Task: find the pressure that brings the volume per atom of Sc (hcp) to 23.838 Å³ (tolerance 0.080 Å³). Method: PW91, program: SIESTA. Runs can be carried out at 0, 1.5, 3 and 4.5 GPa and at no other setting.

First run: 3 GPa, result 23.224 Å³. The current result is too low. It is known that pressure lowers the volume per atom. The search therefore moves to 1.5 GPa, which yields 23.787 Å³. This meets the target 23.838 Å³ within the tolerance. The search ends, having taken two runs.